### Search over share of B replaced by Al for a target lattice parameter a in BN (zinc blende)

For BN (zinc blende), we searched for the share of B replaced by Al at which the lattice parameter a equals 4.30 Å to within 0.04 Å, using PBE+D3(BJ) as implemented in SIESTA. The setting can take only the values 0, 25, 75 and 100 %, and no other values were available for the calculations.

The first run, at 100 %, gives 4.38 Å.

Because the first run was made at an extreme setting and its value came out too high, the search can move in one direction only. With 75 %, the result is 4.20 Å. Settings 75 % and 100 % are adjacent, and their results enclose the target of 4.30 Å. Neither is close enough, however. The best available choice is 100 %, which gives 4.38 Å. Drawing a straight line between the two results, one would expect the target near 89 %.